The question here is at which strain along [001] under uniaxial stress the mean nearest-neighbour distance of Zr2Hf3N5 (C2/m) reaches 2.2496 Å, within 0.0010 Å, and we answer it with SevenNet-0 calculations in SevenNet. Keep in mind, though, that runs are possible at -2.4, -1.6, -0.8 and 0 % and nowhere in between.

The first run is at 0 %, and it comes out at 2.2529 Å.

What we have so far is too high. Physics helps here: stretching a crystal usually moves its atoms apart. Following that, the next setting is -0.8 %, and it gives 2.2499 Å.

That is close enough, and with two runs made the search is finished.